This search covers 10 crystals of two elements and targets a volume per atom of 11.84 Å³ within 0.60 Å³. The volume per atom is calculated for each candidate in turn, with PBE in VASP. Each candidate's mean atomic mass is already available, as shown below.

```
candidate     structure  mean atomic mass (u)
AlGa2         CdI2 type                  55.5
BO                P2_13                  13.4
B2Te               Cmmm                  49.7
Er4Cl            P4/mmm                 140.9
GaAs3             P-31m                  73.6
HfB5             P6/mmm                  38.8
Ge2Sn      antifluorite                  88.0
Zn3Bi2           P4/mmm                 122.8
NaOs             P2_1/m                 106.6
Al3Rh2           P6/mmm                  57.4
```

For crystals of two elements, earlier results suggest that the volume per atom is mostly larger where the mean atomic mass is higher, and the search follows this trend.

1. Zn3Bi2 comes first, and its volume per atom is 24.31 Å³.
2. The result is above the target. Next is Al3Rh2, with a lower mean atomic mass of 57.4 u, giving 23.61 Å³.
3. The value is above the target. The next candidate should have a lower mean atomic mass. BO has 13.4 u, and it gives 11.64 Å³.

The search ends here, since this crystal is the one that matches 11.84 Å³.